At what biaxial strain in the (0001) plane does AlGaF6 (R-3) have a minimum optical phonon frequency of 86 cm⁻¹, to within 1 cm⁻¹? I find out with calculations in VASP 6.6.1, using PBE. The available settings are limited to 0, +0.75, +1.5 and +2.25 %. No other settings can be run.

A first calculation at 0 % yields 104 cm⁻¹. The first run used a setting at one end of the available range, and its result was too high. Only the settings on one side of it are left, so I run +0.75 % next. It gives 97 cm⁻¹. A straight line through the last two runs reaches the target at about +1.93 %. The nearest setting available is +2.25 %, which gives 76 cm⁻¹. The linear estimate through the last two points is +1.54 %. Taking the nearest available setting, +1.5 %, I obtain 86 cm⁻¹. This result lies close enough to 86 cm⁻¹, and the search ends after four runs.